For Al4C3 (R-3m), the pressure is sought at which the bulk modulus comes to 223 GPa, with a tolerance of 3 GPa. Each run is a PBEsol calculation in Quantum ESPRESSO 7.5. Calculations are available only at 0, 4, 8, 12 and 16 GPa.

The initial run is made at 0 GPa and gives 165 GPa. A value that is too low at the extreme setting of the range leaves only one direction open. The search continued with 8 GPa and obtained 196 GPa. A straight line through the previous two results crosses the target at about 15.0 GPa. Taking the nearest available setting, 16 GPa, yields 225 GPa. This meets the target 223 GPa within the tolerance, and no further run is needed.